## Choosing one of the crystals of space group R3m that contain nitrogen by its band gap

The question here was which of the 10 crystals of space group R3m that contain nitrogen reaches a band gap of 1.0 eV to within 0.1 eV. I used LDA in GPAW 26.7.0 and calculated the candidates one after the other.

The table below lists the mean nearest-neighbour distance of each candidate, taken from earlier calculations.

| candidate | mean nearest-neighbour distance (Å) |
|---|---|
| AlPN2 | 1.81 |
| Al2PN | 2.01 |
| ZnSiN2 | 1.77 |
| Si2GeN4 | 1.84 |
| InBSbN | 1.87 |
| ZnSnN2 | 2.01 |
| Hf2GeN4 | 1.96 |
| InBAsN | 1.82 |
| NaCNO | 1.49 |
| ZnGeN2 | 1.86 |

I chose the next candidate based on earlier results for crystals of space group R3m that contain nitrogen, where a larger mean nearest-neighbour distance usually comes with a smaller band gap.

My first calculation was for Al2PN, with a result of 0.0 eV. To bring the result up, I went to InBSbN, which has a smaller mean nearest-neighbour distance (1.87 Å). Its result was 0.0 eV. Since the result was below the target, I moved to a smaller mean nearest-neighbour distance and tried ZnSiN2 (1.77 Å), which gave 1.0 eV. That meets the target of 1.0 eV within the tolerance, so this is the crystal I wanted, found after three runs.